# Screening of films with (100) faces that contain silicon for a chosen value of the work function

I ask which of 14 films with (100) faces that contain silicon has a work function of 5.049 eV, within 0.060 eV, and calculate the work function one candidate at a time with r2SCAN in VASP. Earlier calculations give the mean nearest-neighbour distance for each candidate, as summarised below.

```
candidate       crystal structure    film  mean nearest-neighbour distance (Å)
NiIrSi2(100)               Pmn2_1   5.2 Å                               2.2885
CoNiSi2(100)                 P2_1   8.8 Å                               2.2499
HfCoNiSi2(100)             P4/nmm   5.5 Å                               2.3045
Mo2SiC(100)                Pmn2_1   6.0 Å                               2.0889
ZrTiSi3Ge(100)                 C2   8.7 Å                               2.5141
PdPtSi(100)                 I-4m2  10.1 Å                               2.4242
TiCoSiGe(100)              Pmn2_1   5.7 Å                               2.3774
NiRuSi2(100)                 P2_1  13.8 Å                               2.3570
Ru2SiGe(100)                 P2_1   9.5 Å                               2.4338
YRh2Si2(100)               I4/mmm   8.0 Å                               2.4852
Sc2AlSi2(100)              P4/mbm  13.1 Å                               2.5517
SrScSi4(100)                I-4m2   6.3 Å                               2.5288
Si2GeSnC2(100)              I-4m2   6.9 Å                               2.0031
ZrCuSiP(100)               P4/nmm   7.1 Å                               2.4180
```

Since earlier results for films with (100) faces that contain silicon mostly pair a larger mean nearest-neighbour distance with a smaller work function, I use the mean nearest-neighbour distance to pick which candidate to try.

The first candidate is TiCoSiGe(100), for which I obtain 4.506 eV. Since the value is too low, the next candidate should have a smaller mean nearest-neighbour distance. I take CoNiSi2(100) (2.2499 Å), which yields 5.059 eV. The value agrees with 5.049 eV within the tolerance, so this crystal is the answer to the search.